**A search through crystals that contain barium for a wanted value of elastic constant C12**

Which of 14 crystals that contain barium has an elastic constant C12 of 20.47 GPa, within 4.00 GPa? The elastic constant C12 is calculated with MACE-MPA-0 in MACE, one candidate at a time.

Earlier calculations give the formation energy of each candidate, listed in the table below.

| candidate | structure | formation energy (eV/atom) |
|---|---|---|
| BaMnBiP | I4/mmm | -0.539 |
| Ba2Sr7 | P-3m1 | 0.008 |
| Ba2YNbO6 | Fm-3m | -3.192 |
| Ba2TiSnO6 | Fm-3m | -2.776 |
| BaMgS2 | R-3m | -1.616 |
| BaGaNi2Si | I4mm | -0.436 |
| Ba2GePbO6 | P4/mmm | -2.008 |
| Ba2O3 | I4_1md | -2.188 |
| BaSrRuO4 | I4mm | -2.169 |
| BaCaNb2O6 | P4mm | -2.868 |
| BaMgSe2 | R-3m | -1.552 |
| BaSrZrPbO6 | P4_2/mmc | -2.582 |
| BaAu4Sb2 | R-3m | -0.349 |
| BaLaZn2Ge2 | P-6m2 | -0.603 |

Among crystals that contain barium, a higher formation energy mostly goes with a lower elastic constant C12, according to earlier results. This helps us choose the next candidate.

1. We start with BaMgS2. The calculation gives 46.95 GPa.
2. This is too high, so we turn to a crystal with a higher formation energy: BaLaZn2Ge2, with -0.603 eV/atom. It gives 20.87 GPa.

This crystal meets the requirement, and we stop here after two runs.